Using PBEsol in VASP, we searched for the share of Si replaced by Ge at which the formation energy of SiO2 (P6_3/mmc) equalled -1.6107 eV/atom within 0.0600 eV/atom. Calculations were limited to the settings 0, 25, 50, 75 and 100 %.

Starting at 25 %, we found -2.5399 eV/atom. The value was too low. Since one run could not tell us the direction, we tried 50 % next and obtained -2.2208 eV/atom.

The linear estimate from the last two runs was about 98 %. The closest setting available was 100 %, and it gave -1.5748 eV/atom. The value was within the tolerance of the target, which ended the search.

Each of the runs above appears in the table below, listed in the order of calculation.

| share replaced (%) | formation energy (eV/atom) |
|---|---|
| 25 | -2.5399 |
| 50 | -2.2208 |
| 100 | -1.5748 |